### Matching of a target maximum atomic spin moment within a set of crystals that contain indium

Which of 11 crystals that contain indium has a maximum atomic spin moment of 7.1 μB, to within 0.2 μB, is determined by calculating one candidate after another with PBE+U in VASP 6.6.1. For each candidate, the volume per atom has been obtained in earlier calculations. These values are collected in the table below.

| candidate | volume per atom (Å³) |
|---|---|
| MnInF5 (Cmcm) | 15.93 |
| MnInAgF6 (P321) | 15.34 |
| EuIn2As2 (P6_3/mmc) | 28.96 |
| Eu2In16NiPt6 (Cmmm) | 22.70 |
| GdIn6Ag6 (C2/m) | 21.57 |
| EuAlIn6Pt2 (I4/mmm) | 23.59 |
| Gd2MnGa6In2 (P4/mmm) | 20.56 |
| Ca3InCoO6 (R-3c) | 12.15 |
| Ti3VIn2O9 (C2/m) | 14.30 |
| V3In3Ni2O14 (P31m) | 14.67 |
| SrVInO4 (Pnma) | 12.81 |

Candidates were chosen with reference to earlier results for crystals that contain indium, which show that a larger volume per atom mostly goes with a larger maximum atomic spin moment.

For MnInF5, the first candidate, the maximum atomic spin moment is calculated to be 4.7 μB.

This result is too low, so a crystal with a larger volume per atom is taken next: Gd2MnGa6In2, with a volume per atom of 20.56 Å³. It gives 6.9 μB.

As this value lies within the tolerance of the target, the search among the crystals was concluded with this candidate.